For Sn2S3 (Pnma), the aim is to find the biaxial strain in the (010) plane at which the minimum direct gap comes to 0.791 eV within 0.010 eV. Calculations with rVV10, carried out in the unnamed code, settle the matter. Only the settings 0, +1, +2 and +3 % are open to calculation, which means that the value in question has to be located within this fixed set.

A first calculation at +2 % yields 0.717 eV.

The value is below the target, and a single run leaves open which way to go. A further run is therefore made at 0 %, with the result 0.563 eV.

A linear estimate from the last two results places the target at about +3.0 %, so the next run is made at +3 %, the closest setting available, and gives 0.794 eV.

With this value inside the tolerance, the search comes to an end.

A complete record of the runs, listed in the order of their execution, is given in the table below.

```
strain (%)  minimum direct gap (eV)
2                             0.717
0                             0.563
3                             0.794
```